# Following the band gap of Al6GaSb7 (I-4m2) as the biaxial strain in the (001) plane changes, up to the target value

Using PBE in CP2K 2026.2, we look for the biaxial strain in the (001) plane that brings the band gap of Al6GaSb7 (I-4m2) to 1.02 eV, within 0.01 eV. All crystal structures had been relaxed with PBEsol before these calculations were run. What we have to work with is a fixed set of settings, namely -0.5, 0, +0.5 and +1 %.

The first run is at 0 %, and it comes out at 0.99 eV.

That's below the target. Since one run can't tell us the direction, we add a run at -0.5 %, which gives 1.02 eV.

That result is within the tolerance, and the search ends.